**Finding the strain along [010] under uniaxial stress that gives NiAs2 (Pnnm) a target density**

The aim is to find the strain along [010] under uniaxial stress at which NiAs2 (Pnnm) has a density of 6.97 g/cm³, to within 0.01 g/cm³. Calculations use PET-OMat-S in UPET 0.3.1. The choice of setting is limited to 0, +1.2, +2.4 and +3.6 %.

A first calculation at +1.2 % yields 6.93 g/cm³. The value so far is too low. Since stretching a crystal usually lowers its density, the next setting is 0 %. It gives 6.97 g/cm³. That is close enough to 6.97 g/cm³. No further runs are needed.